## Biaxial strain in the (0001) plane needed to reach a target volume per atom in NiAs (NiAs type)

Using PBEsol in VASP 6.6.1, we determine at which biaxial strain in the (0001) plane the volume per atom of NiAs (NiAs type) comes to 13.49 Å³, within 0.02 Å³. The data set covers the settings -3, -2, -1 and 0 % and no others.

Run one is made at −2 %. It gives 13.62 Å³. The value so far is too high. Since stretching a crystal usually gives it more volume, the next setting to try is −3 %, which gives 13.50 Å³. That result is close enough to the target of 13.49 Å³, and no further runs are needed.